Among 14 crystals that contain lanthanum, one with a density of 8.7 g/cm³ is sought, within 0.3 g/cm³. The candidates are calculated one by one with PBEsol in VASP. The table below gives the known mean atomic mass of every candidate.

| candidate | structure | mean atomic mass (u) |
|---|---|---|
| LaPd2Ge2 | I4/mmm | 99.40 |
| NaLaMg4P4 | P2/m | 38.30 |
| NaLaZr2O6 | Pmma | 44.03 |
| KLaSi4 | Pmmm | 48.39 |
| LaTeO | Cmce | 94.17 |
| LaNi3B2 | P6/mmm | 56.10 |
| LaAu2 | P6/mmm | 177.62 |
| LaZn3Pt2 | P6/mmm | 120.87 |
| LaGa3Rh | I4mm | 90.20 |
| La2SeS | P4/mmm | 97.21 |
| CaLaScO4 | I4mm | 41.13 |
| LaNi2Si2 | Fmmm | 62.49 |
| LaCu2Ge2 | I4/mmm | 82.25 |
| La2PtGeO6 | R-3 | 64.15 |

For crystals that contain lanthanum, earlier data link mean atomic mass and density. A higher mean atomic mass mostly comes with a higher density. The search follows this link.

1. Candidate one is KLaSi4. Its calculated density is 3.3 g/cm³.
2. This is too low. So a crystal with a higher mean atomic mass is next: LaZn3Pt2, with 120.87 u. It gives 11.3 g/cm³.
3. A straight line through the last two results puts the target at a mean atomic mass of about 97.31 u. Of the crystals left, La2SeS comes nearest, with 97.21 u. It gives 6.2 g/cm³.
4. The last two results, joined by a straight line, suggest a mean atomic mass of about 108.81 u. LaPd2Ge2 is nearest among those left, at 99.40 u. It gives 8.7 g/cm³.

The search is complete after four runs. This crystal meets the target.